## Finding the strain along [11-20] under uniaxial stress that gives GaAs (wurtzite) a wanted density

At which strain along [11-20] under uniaxial stress does the density of GaAs (wurtzite) reach 4.955 g/cm³, within 0.005 g/cm³? We answer this with PBE calculations in VASP. The choice is limited to 0, +1.2, +2.4 and +3.6 %, the only settings at which runs can be made.

We start at 0 % and get 5.062 g/cm³. The value is too high. Since stretching a crystal usually lowers its density, the next setting to try is +2.4 %, which gives 4.992 g/cm³. A linear estimate from the last two runs points to about +3.7 %, so we run at +3.6 %, the closest setting, and get 4.956 g/cm³. This meets the target within the tolerance, and the search ends.

All runs described so far are collected in the following table in the order of calculation.

```
strain (%)	density (g/cm³)
0	5.062
2.4	4.992
3.6	4.956
```